This part of the data set records a search for the biaxial strain in the (001) plane that brings the density of TaNbN2 (Pmm2) to 10.876 g/cm³, to within 0.020 g/cm³, using calculations with PET-OMat-S in UPET. Calculations in this data set can be run only at 0, +1, +2 and +3 %, and no intermediate settings are available.

A first calculation at 0 % returns 11.358 g/cm³. The result up to here was too high. Given that stretching a crystal usually lowers its density, the appropriate next setting was +1 %, and it gave 11.194 g/cm³. According to a linear estimate based on the last two runs, the target is reached at about +2.9 %. The nearest available setting is +3 %, where the result is 10.883 g/cm³. That result lies close enough to the target of 10.876 g/cm³, and no further runs were needed.

All of the runs discussed so far are collected in the following table, in the order in which they were made.

```
strain (%)  density (g/cm³)
0                    11.358
1                    11.194
3                    10.883
```